# Finding a target mean nearest-neighbour distance among crystals of space group P6_3mc

This search looks for a crystal with a mean nearest-neighbour distance of 3.017 Å, within 0.020 Å, among 10 crystals of space group P6_3mc. Each candidate in turn gets a vdW-DF-cx calculation in SIESTA 5.4.2. The mean atomic mass of each candidate is already known and appears in the table below.

```
candidate,mean atomic mass (u)
GaInBiCl,107.24
TaCuS2,77.15
ZnS,48.72
ZrSiC2,35.83
MoTeSe,100.84
TiSeS,52.97
GaInS2,62.17
BiSeCl,107.80
WSeS,98.29
BiTeCl,124.01
```

The choice follows a trend in earlier results for crystals of space group P6_3mc: where the mean atomic mass is higher, the mean nearest-neighbour distance is mostly larger as well.

The search begins with GaInS2. Its mean nearest-neighbour distance comes out at 2.462 Å. This is too low, so the next candidate has a higher mean atomic mass: BiTeCl, at 124.01 u. It gives 3.009 Å. This crystal is the one the search looks for, so the search ends here.